Question: at which share of P replaced by Sb does the density of AlP (zinc blende) reach 2.4 g/cm³, within 0.1 g/cm³? Calculations with MACE-MPA-0+D3(BJ) in MACE answer it. Runs are possible only at the following settings: 0, 33.3, 50, 83.3 and 100 %.

A first run at 100 % yields 4.3 g/cm³. With the first run at the edge of the range already too high, the remaining candidates all lie on one side. The next is 50 %, with 3.6 g/cm³. The last step went the right way but not far enough. The next run, at 0 %, gives 2.4 g/cm³. That is within the tolerance. The search stops here, after three runs.

All runs described above, in the order they were made:

| share replaced (%) | density (g/cm³) |
|---|---|
| 100 | 4.3 |
| 50 | 3.6 |
| 0 | 2.4 |